### The density of crystals of space group P4/mmm that contain arsenic: a targeted search

Among 15 crystals of space group P4/mmm that contain arsenic, we seek one whose density equals 5.567 g/cm³ within 0.100 g/cm³. The density is computed with PET-OMAD-S in UPET 0.3.1, for a single candidate per run. For every candidate, the mean atomic mass is known beforehand. It is given in the following table.

| candidate | mean atomic mass (u) |
|---|---|
| Sr2AsH | 62.8 |
| YAl2InAs4 | 69.7 |
| Ag6AsP | 94.1 |
| Sn2SbAs | 108.5 |
| Sc2AsP | 49.0 |
| Sc2SbAs | 71.6 |
| Cs2CuAsBr6 | 88.4 |
| Li2PbAsN | 62.0 |
| Li6AsP | 18.4 |
| Zn4InAs3 | 75.1 |
| Al2AsN | 35.7 |
| Al2AsP | 40.0 |
| Al5Sb4As | 69.7 |
| In2AsN | 79.6 |
| La2SbAs | 118.6 |

Previous results for crystals of space group P4/mmm that contain arsenic suggest a rule we can use here: a higher mean atomic mass mostly comes with a higher density. We pick candidates accordingly.

1. Run 1: Sc2AsP, which gives 4.281 g/cm³.
2. That is too low, so a crystal with a higher mean atomic mass is next: YAl2InAs4, with a mean atomic mass of 69.7 u. It gives 5.474 g/cm³.

The search is complete: this is the crystal we were after, found after two runs.